Searching crystals of space group Pm for a target maximum zone-centre phonon frequency without LO shift

Among 9 crystals of space group Pm, one with a maximum zone-centre phonon frequency without LO shift of 928.3 cm⁻¹ is sought. The tolerance is 20.0 cm⁻¹. Candidates are calculated one after the other with r2SCAN in the unnamed plane-wave code. Each candidate already has a calculated mean nearest-neighbour distance. The values are as follows.

| candidate | mean nearest-neighbour distance (Å) |
|---|---|
| Si7PbC8 | 1.896 |
| Al3Ga2InAs6 | 2.464 |
| Al3Ga2InP6 | 2.375 |
| Al2GaBN4 | 1.738 |
| Si7Sn | 2.379 |
| Al3Ga2InSb6 | 2.674 |
| Ca4ClF7 | 2.292 |
| In4SbAsP2 | 2.605 |
| Al3Ga2InN6 | 1.914 |

Among crystals of space group Pm, a larger mean nearest-neighbour distance mostly goes with a lower maximum zone-centre phonon frequency without LO shift. Earlier results show this. The choice of candidate follows from it.

The first candidate is Al3Ga2InAs6. Its maximum zone-centre phonon frequency without LO shift comes out at 371.3 cm⁻¹. The result is below the target. So a crystal with a smaller mean nearest-neighbour distance comes next: Al2GaBN4, at 1.738 Å. It yields 923.9 cm⁻¹. This crystal is the one sought. The search ends.